# Selecting a crystal with a target bulk modulus from crystals that contain lead

Calculations with MACE-MPA-0 in MACE are used to search 17 crystals that contain lead for one whose bulk modulus comes to 41.6 GPa, allowing a deviation of 5.0 GPa, with one candidate calculated at a time.

Previous calculations supply the mean nearest-neighbour distance of all candidates considered here, which are listed in the following table.

| candidate | mean nearest-neighbour distance (Å) |
|---|---|
| SrAl2PbO6 (P4/mmm) | 2.0710 |
| Cs4SnPb3Br12 (Im-3m) | 3.2323 |
| La4Sn2Pb (I-42d) | 3.2746 |
| HfRuPb2O6 (C2/m) | 2.1450 |
| BaPb5 (P6/mmm) | 3.3405 |
| Ca3In3CdPb (R-3m) | 3.3571 |
| BaNb2PbO6 (P4mm) | 2.2264 |
| ZrHfNbPb3O9 (P3m1) | 2.1075 |
| Cs2SnPbCl6 (P4/mmm) | 3.0665 |
| Sr2HfPbO6 (C2/m) | 2.1786 |
| SiGe2Pb (Pmm2) | 2.5184 |
| SnPb2TeS2 (C2/c) | 2.9727 |
| LiPbIO (C2/m) | 2.1957 |
| GePb3C2 (Cm) | 2.3820 |
| Mg2In2HgPb (Pm) | 3.1020 |
| MgSnPbS3 (P3m1) | 2.8094 |
| MnCu2PbS4 (I-42m) | 2.3232 |

The choice of candidates is guided by earlier results for crystals that contain lead, in which the bulk modulus is mostly lower where the mean nearest-neighbour distance is larger.

The search opens with SrAl2PbO6, for which the bulk modulus comes to 128.9 GPa. Since this is too high, a crystal with a larger mean nearest-neighbour distance is taken next: SnPb2TeS2, with a mean nearest-neighbour distance of 2.9727 Å, which gives 40.4 GPa. This crystal is therefore the one that was sought, and the search ends here.